A search of sheets that contain tantalum for a prescribed work function

For 16 sheets that contain tantalum, the work function is not yet known. The crystal that reaches 5.51 eV, within 0.06 eV, is located by calculating the candidates successively with PBE+D3(BJ) in VASP 6.6.1.

For each of the candidates, the mean nearest-neighbour distance is already known from previous calculations and is shown below.

| candidate | form | mean nearest-neighbour distance (Å) |
|---|---|---|
| TaWSeS3 | 2 layers | 2.448 |
| TaSnSe2S2 | 2 layers | 2.551 |
| Ta2NiSe5 | 2 layers | 2.468 |
| TaNbO4 | single layer | 2.028 |
| TaNbPdS6 | single layer | 2.403 |
| TaSe2 | parallel, Se over Se | 2.598 |
| Ta2ZnS4 | 2 layers | 2.474 |
| TaIrTe4 | 2 layers | 2.702 |
| Ta2SiS2 | parallel, S over S | 2.501 |
| TiTaSe2S2 | 2 layers | 2.478 |
| Ta2NiS5 | 2 layers | 2.340 |
| HfTaPtSe6 | single layer | 2.549 |
| TaSn3Se8 | single layer | 2.662 |
| Ta2WS6 | 2 layers | 2.429 |
| TaSnS4 | single layer | 2.493 |
| TaNbS2O2 | single layer | 2.187 |

Earlier results for sheets that contain tantalum show that those with a larger mean nearest-neighbour distance mostly have a smaller work function. This guides the choice of candidates. The first calculation concerns Ta2NiSe5, and the result is 4.93 eV. This is too low, so a crystal with a smaller mean nearest-neighbour distance is taken next: Ta2NiS5, whose mean nearest-neighbour distance is 2.340 Å. It gives 5.48 eV. Since this result is within the tolerance, the crystal in question is the one looked for.